The exercise asked at which share of Ba replaced by Sr the lattice parameter c of BaO2 (I4/mmm) reached 6.8321 Å, within 0.0090 Å. Calculations with MACE-MPA-0+D3(BJ) in MACE 0.3.16 were used to answer it. Runs could be carried out only at 0, 25, 50, 75 and 100 %, so the search was restricted to these settings.

We began at 25 % and obtained 6.7999 Å. Too low, but one run alone did not reveal which way to move. A run at 75 % followed and gave 6.7159 Å. From the last two runs, a linear estimate put the target at about 6 %. The nearest setting we could use was 0 %. It gave 6.8357 Å. This fell within the tolerance, so the search was complete after three runs.